## Finding the strain along [11-20] under uniaxial stress at which LiNbO3 (R3c) reaches a set minimum direct gap

Calculations with PBEsol in VASP 6.6.1 determine at which strain along [11-20] under uniaxial stress the minimum direct gap of LiNbO3 (R3c) reaches 3.47 eV, to within 0.01 eV. Calculations are available only at -3, -2, -1 and 0 %.

A first calculation at 0 % returns 3.51 eV. The opening run, at an extreme setting, gave too high a value. That leaves settings on a single side. Next is -2 %, with a result of 3.43 eV. A straight line through the last two runs reaches the target at about -1.0 %. The nearest available setting, -1 %, gives 3.47 eV. That result meets the target of 3.47 eV within the tolerance. The search stops after three runs.

For reference, the full set of runs follows in chronological order.

```
strain (%)	minimum direct gap (eV)
0	3.51
-2	3.43
-1	3.47
```